Selection from crystals that contain nitrogen by longitudinal speed of sound

Among 11 crystals that contain nitrogen, a longitudinal speed of sound of 10.349 km/s (tolerance 0.200 km/s) is sought. Each candidate is calculated in turn with PET-MAD-S 1.6 using UPET 0.3.1. Known values of mean atomic mass for the candidates:

```
candidate          mean atomic mass (u)
ScAlN2 (R-3m)                      25.0
Ta3Nb3C2N (P3)                     95.5
HfWN2 (P-6m2)                      97.6
LiTa2SbN4 (I-4m2)                  68.3
TaNb3N4 (Pmm2)                     64.5
ScBN2 (P4/mmm)                     20.9
HfTiCN (Cm)                        63.1
LiZnN (P-43m)                      28.8
Hf2Ti6CN3 (C2/m)                   58.2
Sc3InN4 (I4/mmm)                   38.2
Hf2VN3 (P-3m1)                     75.0
```

For crystals that contain nitrogen, previous results link a higher mean atomic mass to a lower longitudinal speed of sound in most cases, which informs the next choice.

Starting with Ta3Nb3C2N gives a longitudinal speed of sound of 5.647 km/s. Since the value is below the target, a candidate with a lower mean atomic mass follows: ScBN2, at 20.9 u. Result: 10.287 km/s. The target value 10.349 km/s is met by this crystal, and the search stops.